### Search over biaxial strain in the (001) plane for a chosen density of MgAl2O4 (spinel)

Goal: find the biaxial strain in the (001) plane that brings the density of MgAl2O4 (spinel) to 3.704 g/cm³, give or take 0.008 g/cm³. Method: PBEsol, code: VASP 6.6.1. The setup allows runs at -4.5, -3, -1.5 and 0 % and at nothing in between.

A first calculation at 0 % yields 3.549 g/cm³.
Our last value was too low, and since stretching a crystal usually lowers its density, we know where to look next. The run at -3 % gives 3.650 g/cm³.
Fitting a straight line to the last two runs gives an estimate of about -4.6 %. We take -4.5 %, as close as we can get, and obtain 3.707 g/cm³.
This is within the tolerance, and the search is complete after three runs.